At which biaxial strain in the (010) plane does ZrHf2NbO8 (Pmm2) attain a mean nearest-neighbour distance of 2.057 Å (tolerance 0.001 Å)? This is addressed with LDA calculations performed in VASP. Calculations are available only at the following settings: -2.4, -1.2, 0, +1.2 and +2.4 %.

An initial run at 0 % gives 2.053 Å. The value falls short of the target, and the direction of change is not yet known. A run at +1.2 % gives 2.048 Å. The linear estimate is -1.0 %. The nearest setting, -1.2 %, is calculated next and gives 2.054 Å. A linear fit to the two most recent results places the target near -2.4 %. At -2.4 %, the nearest setting available, the result is 2.057 Å. This agrees with the target within the tolerance. The search ends after four runs.